The work function of NbW2 (CdI2 type) should come to 4.356 eV, within 0.009 eV. The thickness of a film with (10-10) faces that achieves this is sought with PBEsol in GPAW. At 3.9, 7.8, 11.7 and 15.6 Å a run is possible, and at no other setting.

At 15.6 Å, the first result is 4.273 eV.

Already at an end of the range, the first run gave a value that is too low. That leaves settings on one side only. Next is 7.8 Å, which gives 4.357 eV.

That is within the tolerance of the target, so the search ends.